We search 11 crystals of space group I4_1md for a longitudinal speed of sound of 2.9 km/s within 0.2 km/s, computing one candidate at a time with PBEsol in VASP 6.6.1. For each candidate we already know the volume per atom from previous calculations, as the table shows.

```
candidate,volume per atom (Å³)
Ga2TeSe2,28.172
SiCO4,9.505
CaPdTe,24.415
TiMoC,12.629
WP,14.307
MoP,14.183
HfGeO4,10.952
TaAs,17.083
BaPdTe,28.316
Ga2TeS2,25.120
IrSnO4,11.446
```

The choice follows a trend from earlier results for crystals of space group I4_1md. Where the volume per atom is larger, the longitudinal speed of sound is mostly lower.

For TaAs, the first candidate, you obtain 5.1 km/s. Too high, so you choose Ga2TeS2, whose volume per atom is larger at 25.120 Å³. The calculation gives 3.5 km/s. A straight line through the last two results puts the target at a volume per atom of about 28.134 Å³. Of the candidates left, Ga2TeSe2 comes nearest with 28.172 Å³, and it gives 3.0 km/s. The value is close enough to 2.9 km/s, so this crystal is the answer.